Which of 13 films that contain phosphorus has an ionisation energy of 5.29 eV (tolerance 0.07 eV)? Candidates are evaluated sequentially with PBE in GPAW.

Earlier calculations give the band gap of each candidate:

```
candidate            crystal structure                    film  band gap (eV)
SrCuP(11-20)                  P6_3/mmc                   6.2 Å            0.4
B2PN(11-20)                       P3m1                   8.7 Å            0.8
Al2GaAs2P(010)                      Cm                   4.0 Å            2.0
GaPO4(100)                         I-4                  10.0 Å            3.2
In3SbP2(11-20)                    P3m1                   6.6 Å            0.6
Ga2AsP(100)                          –  8 Å, As at the surface            1.6
In2SbP(11-20)                     P3m1                   6.7 Å            0.7
AlGa2As2P(100)                    Imm2                   6.0 Å            0.4
BaCd2P2(11-20)                   P-3m1                   8.9 Å            0.7
Al2PN(11-20)                       R3m                   8.7 Å            0.8
Al8BiSbAs4P2(11-20)                  –  8 Å, Bi at the surface            0.9
Al2In2BP5(010)                      Cm                   3.8 Å            1.8
Al3PN2(110)                     Cmc2_1                  10.1 Å            2.2
```

Previous results for films that contain phosphorus establish a tendency for the ionisation energy to be higher where the band gap is larger. The search makes use of this.

For In2SbP(11-20), the first candidate, the calculated ionisation energy is 5.02 eV.

The result is too low. Next is a crystal with a larger band gap: Al8BiSbAs4P2(11-20), with 0.9 eV. It gives 5.01 eV.

Contrary to the rule, the result for Al8BiSbAs4P2(11-20) is further from the target. Band gap therefore does not fully control the result. To bring the value up toward the target, we try a larger band gap. Ga2AsP(100), at 1.6 eV, gives 5.29 eV.

This crystal meets the criterion. The search ends after three runs.